This study addressed the biaxial strain in the (0001) plane required for a mean nearest-neighbour distance of 2.089 Å in LaTi2BiO6 (R32), within 0.001 Å. The mean nearest-neighbour distance was calculated with PBEsol using GPAW 26.7.0. Only the settings -0.8, 0, +0.8 and +1.6 % were available for the calculations.

A first calculation was performed at −0.8 % and yielded 2.076 Å.

The value obtained so far was too low. Since stretching a crystal usually moves its atoms apart, the search moved to +0.8 %, which gave 2.088 Å. With this value within the tolerance, the search ended.